Among 11 crystals that contain magnesium, we look for a formation energy of -0.598 eV/atom, allowing 0.060 eV/atom. Candidates are calculated one after another with MACE-MPA-0 in MACE 0.3.16. From earlier calculations, the candidates have the following values of mean nearest-neighbour distance.

| candidate | structure | mean nearest-neighbour distance (Å) |
|---|---|---|
| Mg2CdSnO4 | Imm2 | 2.06 |
| Mg2HgSeS2 | P3m1 | 2.53 |
| Mg8Te3Se2S3 | Pm | 2.58 |
| MgPbS2 | Pmmn | 2.68 |
| MgAlInO4 | Imma | 2.00 |
| MgZn3O4 | Cmc2_1 | 1.99 |
| Mg5SeS4 | Cm | 2.48 |
| MgAg2SiS4 | Aem2 | 2.28 |
| Mg2As2O7 | C2/m | 1.78 |
| Sr4LiMg | I422 | 3.61 |
| MgCd4Te4S | Cm | 2.74 |

Since earlier results for crystals that contain magnesium mostly pair a larger mean nearest-neighbour distance with a higher formation energy, we choose candidates accordingly.

Our first calculation, for Mg8Te3Se2S3, yields -1.152 eV/atom. Since the value falls short, we try MgCd4Te4S, whose mean nearest-neighbour distance is larger at 2.74 Å. It gives -0.588 eV/atom. This is the crystal we were after, which completes the search.